A series of PBEsol calculations with the unnamed plane-wave code was used to identify the pressure at which the product of resistivity and mean free path of AlNi (CsCl type) comes to 7.121 ×10⁻¹⁶ Ω m², within 0.010 ×10⁻¹⁶ Ω m². Calculations are available only at the following settings: 0, 3, 6, 9 and 12 GPa.

At 3 GPa, the calculation gives 7.183 ×10⁻¹⁶ Ω m².
The result is too high. Because one run does not reveal the trend, a further calculation at 0 GPa was carried out, giving 7.248 ×10⁻¹⁶ Ω m².
The straight line through the last two points meets the target at roughly 5.9 GPa. We therefore ran 6 GPa, the nearest available setting, and obtained 7.117 ×10⁻¹⁶ Ω m².
With the target of 7.121 ×10⁻¹⁶ Ω m² reproduced within the tolerance, the search is complete.

The complete set of runs is given in the following table, ordered as they were performed.

\begin{tabular}{lr}
\hline
pressure (GPa) & resistivity × mean free path (×10⁻¹⁶ Ω m²) \\
\hline
3 & 7.183 \\
0 & 7.248 \\
6 & 7.117 \\
\hline
\end{tabular}